Which of the crystals of space group C2/c has the wanted band gap

We have 11 crystals of space group C2/c. We want one whose band gap is 1.84 eV, give or take 0.08 eV. Candidates are calculated one by one with PBEsol in VASP 6.6.1.

The mean atomic mass of each candidate is known in advance. Here it is.

| candidate | mean atomic mass (u) |
|---|---|
| PdSeO4 | 41.6 |
| Sc2AlN3 | 26.5 |
| NaScSi2O6 | 22.0 |
| RbTiAgO3 | 48.2 |
| Co2Pd | 74.8 |
| NaCdBO3 | 32.4 |
| PdSb2 | 116.6 |
| LiAuO2 | 59.0 |
| KCoSe2 | 64.0 |
| Al2AuBi2 | 133.8 |
| KFeSe2 | 63.2 |

Among crystals of space group C2/c, a higher mean atomic mass mostly goes with a smaller band gap. We use this to choose the next candidate.

First up is KFeSe2, with a result of 0.28 eV. A lower mean atomic mass should bring the value up. So we try NaScSi2O6, at 22.0 u. The result is 5.09 eV. Drawing a straight line through the last two results suggests a mean atomic mass of about 49.8 u. Next is RbTiAgO3, which comes nearest with 48.2 u. It returns 1.79 eV. This crystal meets the target of 1.84 eV. The search is complete.